It was to be found at which share of S replaced by Te the mean nearest-neighbour distance of ZrSeS (single layer) comes to 2.71 Å, within 0.01 Å. For this, calculations were run with PET-MAD-S 1.6 in UPET. Only 0, 25, 50, 75 and 100 % are available as settings for these runs.

The first run, at 0 %, gave 2.61 Å.
Since the first run already used an extreme setting and its value came out too low, the search could only continue in one direction. The next run was made at 50 %, which gave 2.67 Å.
A straight line through the last two runs reaches the target at about 83 %. The nearest available setting, 75 %, was run next and gave 2.70 Å.
The tolerance is met by this value, so the search was concluded.